The question is at which biaxial strain in the (11-20) plane the density of AlN (wurtzite) reaches 3.307 g/cm³, within 0.007 g/cm³. I answered it with PET-OMAD-S calculations in UPET. Only -2.4, -1.6, -0.8 and 0 % are available as settings for the runs.

I started at 0 %, which gives 3.251 g/cm³. So far the value is too low. The next setting follows from the fact that stretching a crystal usually lowers its density, which points to -1.6 %. Its result is 3.321 g/cm³.

The target is bracketed by -1.6 % and 0 %. A run at -0.8 %, in between, gives 3.288 g/cm³. Neither -1.6 % nor -0.8 % gets within the tolerance of the target value 3.307 g/cm³, although the target lies between their results and no setting lies between them. -1.6 % is nearer, at 3.321 g/cm³. Linear interpolation between the two gives about -1.26 %.